Target: a volume per atom of 21.18 Å³ for GaS (P6_3/mmc), within 0.05 Å³. Calculations with PBE+D3(BJ) in Quantum ESPRESSO search over biaxial strain in the (0001) plane. Only the settings -1.6, -0.8, 0, +0.8 and +1.6 % are available for runs.

The search starts at 0 % and gets 21.45 Å³.

The value so far is too high. Since stretching a crystal usually gives it more volume, the next run uses −0.8 %, which gives 21.20 Å³. That meets the target of 21.18 Å³ within tolerance. The search stops here, after two runs.